I want to know at what biaxial strain in the (0001) plane the density of In5As2P3 (R3m) comes to 4.989 g/cm³, within 0.020 g/cm³, and I determine this from PET-OMat-S calculations run in UPET. My runs are limited to -2.4, -1.2, 0, +1.2 and +2.4 %.

The first run, at 0 %, gives 4.897 g/cm³. Status: the value is too low. From physics, stretching a crystal usually lowers its density. I therefore ran -1.2 % next, which returned 4.985 g/cm³. That is within tolerance, so I stopped there.